**Formation energy across crystals that contain calcium**

Among 12 crystals that contain calcium, I searched for one with a formation energy of -0.463 eV/atom, within 0.080 eV/atom. The calculations used PBEsol in the unnamed plane-wave code, one candidate per run.

Below is the mean atomic mass of each candidate, known before the search.

| candidate | structure | mean atomic mass (u) |
|---|---|---|
| SrCaLiPt | Cm | 82 |
| Ca2InN | Cmcm | 52 |
| CaNiF3 | cubic perovskite | 31 |
| Ca4In4SbAs3 | R3m | 81 |
| Ba2CaTi3O9 | P4/mmm | 40 |
| Ca3GeSe4 | Pmmm | 64 |
| Sr5CaNb2O8 | I4/mmm | 49 |
| SrCaGe2O6 | P4/mmm | 37 |
| CaCu2SiSeS3 | Cm | 46 |
| Ca2MgN2 | Cc | 26 |
| Ca2VMnO6 | P4/mmm | 28 |
| BaSrCa2Sb2O | Imm2 | 81 |

I went by a trend seen in earlier results for crystals that contain calcium. Those with a higher mean atomic mass mostly have a higher formation energy.

Ca2InN came first. Its formation energy is -0.764 eV/atom. That is too low. So the next candidate has a higher mean atomic mass: Ca3GeSe4, at 64 u. It gives -1.564 eV/atom. The rule of thumb doesn't hold for Ca3GeSe4. Its result moved away from the target, so mean atomic mass is not the whole story. To raise the result, we choose a crystal with a higher mean atomic mass, SrCaLiPt at 82 u, which gives -0.452 eV/atom. That settles it, after three runs in total.